**Which biaxial strain in its plane gives the target mean nearest-neighbour distance for LaTe3 (single layer)**

I searched for the biaxial strain in its plane that gave LaTe3 (single layer) a mean nearest-neighbour distance of 3.2284 Å within 0.0030 Å, calculating each setting with PBE in VASP. Only the settings -1, -0.5, 0, +0.5 and +1 % were available for runs, so I could not check anything in between.

Starting at 0 %, I got 3.2003 Å. With the result too low, I used the fact that stretching a crystal usually moves its atoms apart to pick the side of the next step. +0.5 % gave 3.2138 Å.

A linear estimate from the previous two points gave about +1.04 %. I ran the nearest available setting, +1 %, which gave 3.2274 Å. That was within the tolerance of the target, so the search stopped there.